## The search for a specified longitudinal speed of sound among crystals of four elements

The task is to find, among 12 crystals of four elements, a crystal whose longitudinal speed of sound is 6.931 km/s, with a tolerance of 0.200 km/s. Each candidate is calculated in turn using SevenNet-l3i5 in SevenNet 0.13.0.

For each candidate we already know the mean atomic mass, as listed below.

| candidate | mean atomic mass (u) |
|---|---|
| Cu2HgSnTe4 (Ama2) | 119.60 |
| YSc2In2N5 (P1) | 47.85 |
| LaLuTa2O8 (P2) | 66.98 |
| ZnCdHg2S4 (Amm2) | 88.40 |
| CaHf2PbO6 (P4/mmm) | 70.03 |
| YScTi2O7 (C2) | 31.05 |
| AlIn5Sb2As4 (Pmm2) | 95.36 |
| Hf2Co4Si3Ge (Amm2) | 74.96 |
| NaLiY2Te4 (Cm) | 89.77 |
| Zr3Hf2CN4 (R-3m) | 69.87 |
| GaCuHg2S4 (Ama2) | 82.84 |
| BaCaW2S6 (P4/mmm) | 73.74 |

Earlier results for crystals of four elements show that those with a higher mean atomic mass mostly have a lower longitudinal speed of sound. This guides the choice of the next candidate.

1. The search begins with ZnCdHg2S4, for which the calculation gives 3.549 km/s.
2. The result is below the target. We therefore move to a lower mean atomic mass and take YScTi2O7 (31.05 u), which gives 7.037 km/s.

This is the crystal that was sought, so the search stops after two runs.